### Biaxial strain in the (001) plane as a control on the volume per atom of ZrRu (CsCl type)

I now ask what biaxial strain in the (001) plane brings the volume per atom of ZrRu (CsCl type) to 17.34 Å³, allowing a tolerance of 0.07 Å³. To find out, I carried out a series of r2SCAN calculations in the unnamed plane-wave code. The available data are limited to the settings -3, -1.5, 0, +1.5 and +3 %.

The first run, at +1.5 %, gives 17.68 Å³.

The search has so far produced a value that is too high. As stretching a crystal usually gives it more volume, the setting to try next is -1.5 %. Its result is 16.98 Å³.

On a linear estimate from the last two runs, the target lies at about 0.0 %. The next run was therefore at 0 %, which is as close as the settings allow, and it gives 17.32 Å³.

This lies within the tolerance of the target, so I end the search here, after three runs.